To find the biaxial strain in its plane that brings the maximum zone-centre phonon frequency without LO shift of TaS2 (single layer) to 391.77 cm⁻¹ (tolerance 0.60 cm⁻¹), we ran a series of PBE calculations in CP2K. Within this study, runs can be made at -2.4, -1.2, 0, +1.2 and +2.4 % and at no other setting.

Our initial setting of 0 % gives 388.34 cm⁻¹.

This is too low. Since one run does not show which direction to take, a second run was made at +1.2 %, giving 385.21 cm⁻¹.

Linear estimation from the last two results places the target near -1.3 %, so we ran -1.2 %, which yields 391.43 cm⁻¹.

No further settings were tried, as this value falls within the tolerance. The search thus required three runs.